Using vdW-DF-cx in SIESTA, we calculate the Fermi velocity of 13 crystals with the Heusler structure one by one until one comes within 0.50 ×10⁵ m/s of 5.42 ×10⁵ m/s. Known mean atomic mass of the candidates:

| candidate | mean atomic mass (u) |
|---|---|
| Li2CuBi | 71.60 |
| Li2CuP | 27.10 |
| Cd2AgAu | 132.41 |
| LiIn2Ir | 107.20 |
| AuPd2Bi | 154.70 |
| LiLuCu2 | 77.25 |
| TiFe2Sn | 69.57 |
| TiCo2Sn | 71.11 |
| MgIr2Ge | 120.34 |
| LiIn2Rh | 84.87 |
| InAuPd2 | 131.16 |
| LuInCu2 | 104.22 |
| Zn2AgAu | 108.90 |

Among crystals with the Heusler structure, a higher mean atomic mass has mostly gone together with a higher Fermi velocity in earlier results, which helps guide the choice here.

First up is LuInCu2, with a Fermi velocity of 7.22 ×10⁵ m/s.

That is too high, so we pick a crystal with a lower mean atomic mass next: LiIn2Rh, whose mean atomic mass is 84.87 u. It gives 8.87 ×10⁵ m/s.

LiIn2Rh does not follow the rule of thumb: its result moved away from the target. So the mean atomic mass is not everything, and we continue. To bring the value down, we choose a crystal with a lower mean atomic mass, namely TiFe2Sn (69.57 u). The result is 1.51 ×10⁵ m/s.

A linear estimate from the last two results points to a mean atomic mass of roughly 77.70 u. The closest remaining candidate is LiLuCu2, at 77.25 u, which gives 5.43 ×10⁵ m/s.

LiLuCu2 meets the target with 5.43 ×10⁵ m/s, close enough to 5.42 ×10⁵ m/s. That took four runs.